A search was made for the pressure that brought the mean nearest-neighbour distance of MgGeO3 (R32) to 1.913 Å, within 0.001 Å, using calculations with rigid-ion Morse in LAMMPS. Only the settings 0, 2, 4 and 8 GPa were accessible to the calculations.

The initial setting was 2 GPa, for which 1.908 Å was obtained.

The current value was too low, and because pressure usually brings the atoms closer together, the search turned to the side this implied. At 0 GPa the result was 1.912 Å. As this was within the tolerance, the search stopped at that point.